Setting the thickness of a film with (110) faces to hit a target minimum direct gap for CdS (zinc blende)

To find the thickness of a film with (110) faces that gives CdS (zinc blende) a minimum direct gap of 1.428 eV (within 0.020 eV), I ran GPAW with WC at several settings. The structures were relaxed with PBEsol before these calculations. Keep in mind that the settings are limited to 6.2, 10.3, 14.4 and 18.6 Å.

I began with a run at 6.2 Å. It came out at 1.803 eV. The value from the first run was too high, and that run already used an extreme setting. So the search can only go one way. 14.4 Å comes next and gives 1.417 eV. So 14.4 Å does it, with 1.417 eV. In total I needed two runs.